### Dependence of the volume per atom of ZrVMoSi6 (P2) on the biaxial strain in the (001) plane

I looked for the biaxial strain in the (001) plane at which the volume per atom of ZrVMoSi6 (P2) reaches 14.335 Å³, within 0.030 Å³, by calculating it with PET-MAD-S 1.6 in UPET 0.3.1. Only -0.8, 0, +0.8 and +1.6 % can be used as settings.

I started at +0.8 %, which gives 14.171 Å³. I found the value to be too low. As stretching a crystal usually gives it more volume, the next setting to try was +1.6 %, and it gave 14.349 Å³. This is within the tolerance of the target, so I stopped the search here. By interpolation between the runs, the value of exactly 14.335 Å³ corresponds to roughly +1.537 %.